A search over the pressure for a wanted density of Ga2TeSe (P-6m2)

The question here is which pressure gives Ga2TeSe (P-6m2) a density of 5.85 g/cm³, to within 0.05 g/cm³. Calculations with LDA, run in CP2K, are used to answer it. Within this protocol, a run can be made at each of 0, 2, 4 and 8 GPa, and at no setting outside this list.

We begin at 0 GPa, which yields 5.40 g/cm³. So far the result is too low. It is known that pressure raises the density. The search therefore continues with 2 GPa, and the calculation returns 5.72 g/cm³. The last step was not yet far enough. The next setting, 8 GPa, lies beyond it and gives 6.32 g/cm³. Assuming a straight-line dependence through the last two runs, the target would be met at about 3.3 GPa. At 4 GPa, the nearest available setting, the result is 5.95 g/cm³. Settings 2 GPa and 4 GPa are adjacent, and their results enclose the target of 5.85 g/cm³. Both miss it by more than the tolerance. The best available choice is 4 GPa, which gives 5.95 g/cm³. A straight line between the two points crosses the target near 3.1 GPa.

For reference, every run from the steps above is collected here in the order it was made.

| pressure (GPa) | density (g/cm³) |
|---|---|
| 0 | 5.40 |
| 2 | 5.72 |
| 8 | 6.32 |
| 4 | 5.95 |